Which share of Se replaced by Te yields a lattice parameter a of 6.648 Å (within 0.020 Å) for PdSe2 (Pa-3)? We answer with MACE-MPA-0 calculations in MACE. The set of possible settings consists of 0, 25, 50, 87.5 and 100 % and nothing in between.

The search begins at 25 %, which gives 6.377 Å. This falls short of the target, and one point cannot tell the direction. A second run at 87.5 % gives 6.647 Å. That is close enough to the target 6.648 Å, and the search ends. It takes two runs in total.